Here we search for the share of Ga replaced by In that gives GaAs (zinc blende) a volume per atom of 24.26 Å³, within 0.30 Å³. Each run is a calculation with PET-OMat-S+D3(BJ) in UPET 0.3.1. One practical point before we go on: calculations can be done only at 0, 25, 50, 75 and 100 %.

Our first run is at 75 %. It gives 27.13 Å³.

Since the value is too high and we do not yet know which way to go, we add a run at 25 %, which gives 24.34 Å³.

This falls within the tolerance, so the search is finished.